The task: among 12 crystals of space group C2 that contain oxygen, find one with an effective hole mass of 0.7 mₑ, within 0.1 mₑ. Each candidate takes a PBEsol calculation in VASP, run one after another.

From earlier calculations we already know the band gap for each candidate:

<table>
<tr><th>candidate</th><th>band gap (eV)</th></tr>
<tr><td>Zr2HfTiS6O2</td><td>0.7</td></tr>
<tr><td>LiV2BiO7</td><td>2.4</td></tr>
<tr><td>GaInCu2W4O16</td><td>0.7</td></tr>
<tr><td>Lu3Y3Ta2O14</td><td>3.4</td></tr>
<tr><td>Na3LiAl4O8</td><td>3.8</td></tr>
<tr><td>SiGe2SnO8</td><td>2.9</td></tr>
<tr><td>LaYNb2O8</td><td>3.5</td></tr>
<tr><td>CdSi2PbO7</td><td>1.3</td></tr>
<tr><td>TaNbAl2O8</td><td>2.8</td></tr>
<tr><td>ZrSi2O6</td><td>5.2</td></tr>
<tr><td>Lu4S5O</td><td>2.2</td></tr>
<tr><td>TaNbAg2O6</td><td>1.5</td></tr>
</table>

Earlier results for crystals of space group C2 that contain oxygen show that those with a larger band gap mostly have a larger effective hole mass. We use this to guide the choice.

1. The first candidate is Na3LiAl4O8, with an effective hole mass of 2.5 mₑ.
2. This lies above the target. A crystal with a smaller band gap comes next, namely CdSi2PbO7 (1.3 eV), and the result is 1.6 mₑ.
3. The result is above the target, so we move to a smaller band gap. The crystal Zr2HfTiS6O2, at 0.7 eV, gives 0.7 mₑ.

That matches 0.7 mₑ closely enough, and we have found our crystal.